Lu2ScAlO6 (C2/m): the strain along [010] under uniaxial stress that gives a chosen effective hole mass

The question here is the strain along [010] under uniaxial stress at which the effective hole mass of Lu2ScAlO6 (C2/m) comes to 1.154 mₑ, within 0.010 mₑ. It is answered by calculations with PBEsol in the unnamed code. Calculations can be done at -3, -1.5, 0, +1.5 and +3 % and at no other setting.

The search begins at 0 %, with a result of 1.200 mₑ. The value is too high. Since a single run does not show the direction, a second one follows at +3 % and gives 1.323 mₑ. A straight line through the two latest results crosses the target near -1.1 %. The closest available setting is -1.5 %, and it yields 1.156 mₑ. This is within the tolerance, and the search ends.